The goal is to find, among 11 films with (11-20) faces, one with an ionisation energy of 7.974 eV ± 0.100 eV. Each candidate is calculated with HSE06 in VASP 6.6.1. The crystal structures were relaxed beforehand with r2SCAN. Earlier calculations give the following values of band gap for the candidates.

```
candidate          crystal structure                    film  band gap (eV)
ZnSiO3(11-20)                    R3m                   6.3 Å            4.6
Sr2Au2AsP(11-20)               P-6m2                   8.8 Å            1.0
Be4CdSe2S3(11-20)                R3m                   3.6 Å            4.2
ScGaN2(11-20)                   P3m1                   8.4 Å            2.8
Al2In2P3N(11-20)                P3m1                   7.7 Å            1.9
Mg2TeSe(11-20)                     –  8 Å, Te at the surface            3.6
Al3BiSbAs(11-20)                P3m1                   6.4 Å            0.6
ZnCdO2(11-20)                    R3m                   5.1 Å            2.4
CdS(11-20)                  wurtzite                  10.3 Å            2.8
LiTaO3(11-20)                    R3c                  10.4 Å            5.0
MgO(11-20)                  wurtzite                   8.3 Å            4.6
```

Among films with (11-20) faces, a larger band gap has mostly gone with a higher ionisation energy in earlier results. The search uses this to pick candidates.

First, Mg2TeSe(11-20) is calculated, giving an ionisation energy of 6.632 eV.

The value falls short. ZnSiO3(11-20), with a larger band gap of 4.6 eV, is tried next and gives 7.444 eV.

That is too low, so a crystal with a larger band gap comes next: LiTaO3(11-20), with a band gap of 5.0 eV. It gives 7.912 eV.

This is the crystal the search was looking for.